Which of 12 crystals with the fcc structure has an elastic constant C44 of 53.28 GPa, within 8.00 GPa? The elastic constant C44 is calculated with r2SCAN in the unnamed plane-wave code, one candidate at a time.

Earlier calculations give the volume per atom for every candidate, as listed below.

```
candidate,volume per atom (Å³)
Ca,43.1
Sc,25.1
Zr,23.3
In,26.3
Rh,13.7
Ir,14.2
Cu,11.4
Li,21.0
Ga,17.8
Hf,22.4
Sn,27.4
Tc,14.3
```

For crystals with the fcc structure, earlier results link the volume per atom to the elastic constant C44: where the volume per atom is larger, the elastic constant C44 is mostly lower. The choice of candidates follows this.

The search starts with Sc, which gives 30.88 GPa.

Since the value is below the target, Zr is chosen for its smaller volume per atom of 23.3 Å³. Its result is 50.79 GPa.

This crystal satisfies the target, and no further candidates are needed.